### Finding the thickness of a film with (110) faces at which TiPtGe (half-Heusler) reaches a target mean nearest-neighbour distance

To answer at which thickness of a film with (110) faces the mean nearest-neighbour distance of TiPtGe (half-Heusler) reaches 2.5129 Å within 0.0020 Å, runs with PET-OMAD-S in UPET are carried out. Only the settings 4.2, 6.3, 8.4 and 10.5 Å were available for the runs.

Starting at 4.2 Å, the calculation gives 2.4727 Å. Because the opening run already used the outermost setting and came out too low, the search could move in one direction only. The next run used 6.3 Å, with the result 2.5022 Å. The last step went the right way but not far enough, so the next run is at 10.5 Å, further on. It gives 2.5142 Å. With this value inside the tolerance, the search is complete after three runs.